## Selection by formation energy within a set of crystals of space group Pmm2

We look for a crystal among 9 crystals of space group Pmm2 whose formation energy is −0.585 eV/atom, to within 0.080 eV/atom. Each candidate is calculated in turn, using r2SCAN+rVV10 in the unnamed plane-wave code.

Earlier calculations give the volume per atom for every candidate. The following table lists them.

| candidate | volume per atom (Å³) |
|---|---|
| TiTaMo2O8 | 11.5 |
| Sr2NbBiO6 | 16.5 |
| TiTaMo2Se8 | 21.4 |
| ZrTi2Pb3O9 | 13.3 |
| HfTa2GeO8 | 11.5 |
| TiTaMo2Te8 | 26.3 |
| TiTaMo2S8 | 18.7 |
| Nb2WMoSe6S2 | 20.8 |
| NbWSe3S | 20.8 |

For crystals of space group Pmm2, earlier results link the volume per atom and the formation energy. Where the volume per atom is larger, the formation energy is mostly higher. This guides the selection. The first candidate is Sr2NbBiO6. Its formation energy comes out as −2.600 eV/atom. Too low, so we move to a larger volume per atom. The candidate is TiTaMo2Te8, at 26.3 Å³. The calculation yields −0.400 eV/atom. This is too high. A crystal with a smaller volume per atom is next: TiTaMo2Se8, with 21.4 Å³. It gives −0.861 eV/atom. The search ends here without a match. The results so far and the search rule place the wanted crystal at a volume per atom between 21.4 Å³ and 26.3 Å³. None of the untried candidates has a volume per atom in that range. The closest result was that of TiTaMo2Te8, at −0.400 eV/atom.